Among 9 crystals of space group P-6m2, the task is to find one with an elastic constant C11 of 230.35 GPa, within 6.00 GPa. Candidates were run with PET-MAD-S 1.6 in UPET 0.3.1, one by one.

Earlier calculations give the following values of mean nearest-neighbour distance for the candidates.

<table>
<tr><th>candidate</th><th>mean nearest-neighbour distance (Å)</th></tr>
<tr><td>Li4InGe</td><td>2.641</td></tr>
<tr><td>V2SeS</td><td>2.406</td></tr>
<tr><td>KSr2AsI2</td><td>3.309</td></tr>
<tr><td>Nb2SeS</td><td>2.554</td></tr>
<tr><td>Ta2SeS</td><td>2.531</td></tr>
<tr><td>Y2BiP3</td><td>2.867</td></tr>
<tr><td>Y2Nb2SeSN4</td><td>2.215</td></tr>
<tr><td>HfMo3N4</td><td>2.167</td></tr>
<tr><td>ZrTi7S8</td><td>2.493</td></tr>
</table>

Earlier data on crystals of space group P-6m2 point the way here. Those with a larger mean nearest-neighbour distance mostly show a lower elastic constant C11. A first calculation for HfMo3N4 yields an elastic constant C11 of 460.63 GPa. That is too high, so a crystal with a larger mean nearest-neighbour distance comes next: Y2BiP3, with a mean nearest-neighbour distance of 2.867 Å. It gives 126.25 GPa. A straight-line estimate through the last two results lands at a mean nearest-neighbour distance of about 2.649 Å. Since Li4InGe, at 2.641 Å, is closest among the rest, it was run next and gave 71.94 GPa. Here Li4InGe moved the result away from the target, against expectation from the rule of thumb. The mean nearest-neighbour distance alone does not settle it, and we go on. Since the value is too low, the next candidate should have a smaller mean nearest-neighbour distance. That is Y2Nb2SeSN4, at 2.215 Å, and it yields 227.39 GPa. This crystal meets the target of 230.35 GPa and is the one we wanted. The search took four runs.